The search covers 13 crystals that contain germanium. Sought: a band gap of 0.477 eV within 0.020 eV, calculated with r2SCAN in VASP, one candidate per run. The crystal structures were relaxed beforehand with PBEsol.

Listed below, the mean atomic mass of every candidate, known beforehand.

\begin{tabular}{lr}
\hline
candidate & mean atomic mass (u) \\
\hline
CaSc2Ge2 (P4mm) & 55.05 \\
LaFePdGe2 (F222) & 89.29 \\
CdAg2GeSe4 (I-4) & 89.58 \\
VPtSiGe (Pm) & 86.68 \\
SrPd2Ge2 (I4/mmm) & 89.14 \\
BaGeO3 (P2\_12\_12\_1) & 51.59 \\
Ge3Sn4 (C2/m) & 98.96 \\
Ge3SnS4 (Pm) & 58.10 \\
Si3Ge (P-3m1) & 39.22 \\
Ni3PdSi2Ge2 (Pm) & 60.49 \\
SiGe9 (Imm2) & 68.18 \\
SiGe4Sn (Imm2) & 72.89 \\
Ga3Ge (C2/m) & 70.45 \\
\hline
\end{tabular}

Among crystals that contain germanium, those with a higher mean atomic mass have mostly had a smaller band gap in earlier results. The choice follows this trend.

The first candidate, Si3Ge, gives 0.588 eV. Since the value is above the target, BaGeO3 follows, with its higher mean atomic mass of 51.59 u. It gives 4.318 eV. BaGeO3 does not follow the rule of thumb: its result is further from the target. Other factors besides the mean atomic mass play a part. A higher mean atomic mass should lower the result. Candidate Ge3Sn4 (98.96 u) gives 0.000 eV. A straight line through the last two results puts the target at a mean atomic mass of about 93.73 u. Nearest among those left: CdAg2GeSe4 (89.58 u), giving 0.465 eV. The target was 0.477 eV, and this crystal meets it. Search stopped after four runs.